**Searching crystals that contain tin for a target band gap**

We want to find, among 9 crystals that contain tin, one with a band gap of 4.62 eV give or take 0.09 eV. Each candidate is calculated in turn using VASP with HSE06.

For reference, the candidates and their formation energies from earlier calculations are:

| candidate | structure | formation energy (eV/atom) |
|---|---|---|
| MgAg2SnSe4 | I-42m | -0.6059 |
| CeSnO4 | P4/mmm | -2.4678 |
| ZrSn3O8 | I-42m | -2.0713 |
| Ca2SnO4 | Pbam | -2.5676 |
| ScTaSn2O6 | Fm-3m | -2.2876 |
| SnSiO4 | P321 | -2.1435 |
| Sr2ZrSnO6 | P4/mmm | -2.8618 |
| CsSnI3 | Cmcm | -1.0853 |
| CaSnO3 | I4/mcm | -2.2776 |

The search draws on a trend seen in earlier results for crystals that contain tin: a higher formation energy mostly comes with a smaller band gap. Our first calculation is for CaSnO3, with a result of 4.06 eV. That is too low, so we move to a crystal with a lower formation energy: Ca2SnO4, at -2.5676 eV/atom. It gives 4.56 eV. The result lies within the tolerance, which makes this crystal the answer.